The volume per atom of In2NiAgPd (P3m1) is to be brought to 17.488 Å³, within 0.030 Å³, by a suitable choice of biaxial strain in the (0001) plane. The calculations use PBEsol in VASP 6.6.1. Runs are possible at -1.5, -0.75, 0, +0.75 and +1.5 %, and not at any setting in between.

The search starts at −1.5 %, with a result of 17.399 Å³.

Here the value is too low, and stretching a crystal usually gives it more volume. This points to −0.75 % as the next setting, which yields 17.551 Å³.

Neither of the adjacent settings −1.5 % and −0.75 % gives a result within the tolerance, although the target of 17.488 Å³ lies between them. The nearer one is −0.75 %, with 17.551 Å³. If the result varied linearly between them, the target would be reached at about −1.06 %.